### Finding the biaxial strain in the (010) plane that gives In3Au4Sn (Pmm2) a wanted mean nearest-neighbour distance

We want the mean nearest-neighbour distance of In3Au4Sn (Pmm2) to come to 2.836 Å, within 0.005 Å, by changing the biaxial strain in the (010) plane. Calculations with PET-OMat-S in UPET 0.3.1 show when it does. Keep in mind that runs can be done at -3, -1.5, 0, +1.5 and +3 % and nowhere in between.

At +1.5 %, the first result is 2.864 Å. The current value is too high. Since stretching a crystal usually moves its atoms apart, we choose 0 %, and the result is 2.838 Å. That is close enough to 2.836 Å, so we stop.